Crystals of space group Cmcm: search by formation energy

Problem: which of 10 crystals of space group Cmcm has a formation energy of -3.700 eV/atom within 0.100 eV/atom? The formation energy is calculated one candidate at a time with r2SCAN in VASP.

Values of mean nearest-neighbour distance for the candidates, from earlier calculations:

```
candidate  mean nearest-neighbour distance (Å)
ZrNi                                      2.64
TiAl2O5                                   1.85
BaSrZr2O6                                 2.23
CsYHgS3                                   2.73
Li2TeO4                                   1.87
BaPdS2O                                   2.28
Ca2AuN                                    2.52
CsAgO                                     2.36
VGaO4                                     1.75
TiSi2                                     2.49
```

Rule from earlier results, limited to crystals of space group Cmcm: a larger mean nearest-neighbour distance mostly goes with a higher formation energy. This rule guides the choice. CsYHgS3 is calculated first. Its formation energy is -1.521 eV/atom. Too high. Next: BaSrZr2O6, with a smaller mean nearest-neighbour distance (2.23 Å). Result: -3.636 eV/atom. This is the crystal sought. The search is complete after two runs.